Calculations with PBEsol in Quantum ESPRESSO were run for Y3AlO6 (R3) to find the pressure giving a density of 5.35 g/cm³, within 0.02 g/cm³. Calculations were possible only at 0, 3, 6, 9 and 12 GPa, so the search was restricted to these settings.

A first run was made at 0 GPa. It gave 5.18 g/cm³.

The result was too low, and it is known that pressure raises the density. The search therefore moved to 6 GPa, which gave 5.39 g/cm³.

With the target lying between the runs at 0 GPa and 6 GPa, the next setting was 3 GPa. The result was 5.29 g/cm³.

The results for 3 GPa and 6 GPa lay on opposite sides of 5.35 g/cm³, and these two settings are next to each other in the list, so no further setting was left to try. Neither result was within the tolerance. The closest was 6 GPa, giving 5.39 g/cm³, and a straight-line estimate between them came to about 4.8 GPa.